The study searches 8 crystals that contain gallium for one with a Fermi velocity of 6.335 ×10⁵ m/s, within 0.070 ×10⁵ m/s. We compute the Fermi velocity for one candidate after another, using optB88-vdW in CP2K. The structures come from a prior relaxation with PBEsol. The table lists the mean atomic mass of each candidate, which is already known.

| candidate | structure | mean atomic mass (u) |
|---|---|---|
| GaAgTeSe | Cm | 96 |
| GaInTeSe | P4mm | 98 |
| GaAuTeSe | P4/mmm | 118 |
| Li2GaPt | F-43m | 70 |
| GaAgTeSe | P4mm | 96 |
| GaInSbN | Pmm2 | 80 |
| GaTlTeSe | P4mm | 120 |
| LiGa2Ir | Heusler | 85 |

The search draws on earlier results for crystals that contain gallium, in which the Fermi velocity is mostly lower where the mean atomic mass is higher.

For GaAuTeSe, the first candidate, we obtain a Fermi velocity of 7.078 ×10⁵ m/s.

Since the value lies above the target, we choose a higher mean atomic mass and calculate GaTlTeSe (120 u), which gives 6.367 ×10⁵ m/s.

That matches the target of 6.335 ×10⁵ m/s, and the search stops after two runs.